The pressure that gives CdSnS2 (P4mm) a chosen lattice parameter a

This entry records a search for the pressure at which CdSnS2 (P4mm) attains a lattice parameter a of 5.027 Å to within 0.004 Å, using rev-vdW-DF2 in VASP 6.6.1. For this question the available runs cover 0, 0.5, 1 and 2 GPa only.

The opening run is made at 0.5 GPa and comes out at 5.016 Å. Given that pressure usually shortens the lattice parameters, a result that is too low calls for a move toward 0 GPa. The run there gives 5.030 Å. This meets the target of 5.027 Å within the tolerance, and the search is complete. Between the runs, the value should pass through exactly 5.027 Å at about 0.107 GPa.